# Searching crystals that contain tungsten for a target density

The question here is which of 9 crystals that contain tungsten has a density of 6.794 g/cm³, within 0.300 g/cm³. We calculate the density for one candidate at a time, using LDA in SIESTA. Below are the candidates together with their known mean atomic mass.

```
candidate  structure  mean atomic mass (u)
TaW        CsCl type                182.39
WMoN2       P6_3/mmc                 76.95
HfWO4             Pc                 71.05
NiW2        fluorite                142.12
WMoS4           P2/m                 68.01
AlCoCuW         P4mm                 83.33
TiWN             R3m                 81.90
WO3          P-42_1m                 57.96
NbWN2Cl2          Cm                 62.61
```

In crystals that contain tungsten, as earlier results show, the density is mostly higher when the mean atomic mass is higher. This served as our guide in the search.

1. We start with NiW2, which gives 15.550 g/cm³.
2. The result is above the target. We therefore pick WO3, whose mean atomic mass is lower at 57.96 u, and obtain 7.068 g/cm³.

That matches the target of 6.794 g/cm³, and the search stops after two runs.